### Dependence of the lattice parameter c of Cd5HgSe6 (P-3m1) on pressure

The question is at which pressure the lattice parameter c of Cd5HgSe6 (P-3m1) reaches 19.430 Å, within 0.009 Å. Calculations with PBEsol in GPAW answer it. Calculations are available only at 0, 0.5, 1 and 2 GPa, so the answer must be chosen from these settings.

Starting at 0 GPa gives 19.614 Å. The value so far is too high. Since pressure usually shortens the lattice parameters, the next run uses 1 GPa, which gives 19.518 Å. A linear estimate from the last two results puts the target at about 1.92 GPa, so the run is made at 2 GPa, the closest setting available, and gives 19.425 Å. This meets the target of 19.430 Å within the tolerance, and no further runs are needed.